HfCoNiSi2 (I-4m2): which strain along [110] under uniaxial stress gave the volume per atom we were after

We used VASP with PBEsol to work out which strain along [110] under uniaxial stress gave HfCoNiSi2 (I-4m2) a volume per atom of 13.13 Å³, allowing 0.01 Å³ either way. Only the settings -1, -0.5, 0, +0.5 and +1 % are admissible for the calculations.

To begin with we ran at 0 %, and the result was 13.10 Å³.

Since stretching a crystal usually gives it more volume, and our value was too low, we went to +0.5 % next. It came out at 13.13 Å³. That was within the tolerance, so we stopped there.